For Si3Ge3N8 (Pm), the strain along [001] under uniaxial stress is varied until the mean nearest-neighbour distance lies within 0.0004 Å of 1.7809 Å. The mean nearest-neighbour distance at each setting is calculated with MACE-MPA-0 in MACE 0.3.16. Runs are available only at -1, 0, +1 and +2 %.

At -1 %, the starting point, the result is 1.7752 Å. The result so far is too low. Since stretching a crystal usually moves its atoms apart, the next run uses 0 %, which gives 1.7779 Å. A straight line through the last two runs reaches the target at about +1.1 %. The nearest available setting, +1 %, gives 1.7809 Å. This meets the target of 1.7809 Å within the allowed deviation. No further runs are needed.